In this search, the setting that changes is the pressure, and the goal is a band gap of 1.13 eV for CdPbS2 (P3m1), within 0.01 eV. All runs use PBE in CP2K 2026.2. It helps to keep in mind that the calculations cover just 0, 1, 2, 3 and 4 GPa, and nothing beyond these settings.

Starting at 0 GPa, the calculation returns 1.19 eV. The first run already used a setting at one end of the available range, and its result came out too high. That leaves only settings on one side to try, so the next run uses 1 GPa. It gives 1.13 eV. This is close enough to the target of 1.13 eV, so the search stops after two runs.